Which of 11 crystals that contain sulfur has an effective electron mass of 0.123 mₑ, within 0.010 mₑ? The effective electron mass is calculated with PBEsol+D3 in SIESTA 5.4.2, one candidate at a time.

Each candidate's minimum direct gap is already known from earlier calculations, as listed below.

```
candidate     structure  minimum direct gap (eV)
KAg2PS4           I-42m                     1.31
Mg4TeS3            P3m1                     1.41
MgCd3Se2S2         P3m1                     1.07
Al2SeS              R3m                     2.36
MgCd2S3            P3m1                     1.72
GaIn3Se3S          P3m1                     0.33
Al4Te2SeS          P3m1                     1.15
Li6HS2I              C2                     3.61
CdS         zinc blende                     1.26
In3Se2S              Cm                     0.37
Cd2PbS3           I-4m2                     1.33
```

For crystals that contain sulfur, earlier results link a larger minimum direct gap to a larger effective electron mass in most cases, which helps pick the next candidate.

1. The first candidate is Al4Te2SeS, with an effective electron mass of 0.448 mₑ.
2. Above the target. GaIn3Se3S has a smaller minimum direct gap, 0.33 eV, and gives 0.068 mₑ.
3. A linear estimate from the last two results gives a minimum direct gap of about 0.45 eV. The closest remaining candidate is In3Se2S, with 0.37 eV. It gives 0.072 mₑ.
4. The result falls short of the target, so a crystal with a larger minimum direct gap follows. MgCd3Se2S2, with 1.07 eV, gives 0.121 mₑ.

A match. Search finished after four runs.